Here's the question. We have 14 crystals of space group P2_1/m. Which one has a minimum direct gap of 3.61 eV, within 0.20 eV? We calculate the minimum direct gap with HSE06@PBE in GPAW, one candidate at a time. Structures first, then these numbers. The structures were relaxed with PBE. For each candidate we already know the mean atomic mass. Here it is:

```
candidate	mean atomic mass (u)
Hf2GeN4	69.38
PbSeO3	66.83
ZrGeO4	37.98
BaTeCNCl	65.28
NaGeI3	95.26
In5S5Cl	69.99
HfSnO4	60.20
Ga6Se7	74.70
CsGeI3	117.25
Y2Si2O7	31.45
WMoO6	46.97
CsPH2O4	28.74
SnPb2S3	104.88
GeSn2N4	52.30
```

For crystals of space group P2_1/m, a higher mean atomic mass mostly goes with a smaller minimum direct gap. That is what earlier results show. So it guides our choice.

Start with HfSnO4. It comes out at 3.98 eV. Too high. So next we want a higher mean atomic mass. That's BaTeCNCl, at 65.28 u. It gives 3.57 eV. That is close enough to 3.61 eV. We are done after two runs.